Static permittivity of ScNbN2O (Cmmm) as a function of strain along [010] under uniaxial stress

The target is a static permittivity of 30.09 ± 0.30 for ScNbN2O (Cmmm). The required strain along [010] under uniaxial stress is found from PBE runs in VASP 6.6.1. The accessible settings are restricted to -1, 0, +1 and +2 %.

We begin at 0 % and obtain 34.16. The result lies above the target. To find the direction, we calculate at +1 % and obtain 31.94. The last two results, joined by a straight line, meet the target near +1.8 %. At +2 %, the closest available setting, the value is 30.19. The result lies within tolerance, so the search stops after three runs.